At which pressure does the effective electron mass of MgCu2O4 (I4_1/a) come to 2.004 mₑ, within 0.010 mₑ? I tried to answer this with WC calculations in SIESTA. I could only run the calculations at 0, 1.5, 3 and 6 GPa, so the answer has to come from those settings.

The first calculation, at 0 GPa, comes out at 2.168 mₑ. At the edge of the available range, the first setting gives a value above the target. The search is thus restricted to one side. Setting 1.5 GPa is tried next and yields 2.102 mₑ. A straight line through the last two runs reaches the target at about 3.7 GPa. The nearest setting available is 3 GPa, and it gives 2.002 mₑ. This is within the tolerance, so the search is over.

Here is the full record of those runs, in the order they were made.

| pressure (GPa) | electron mass (mₑ) |
|---|---|
| 0 | 2.168 |
| 1.5 | 2.102 |
| 3 | 2.002 |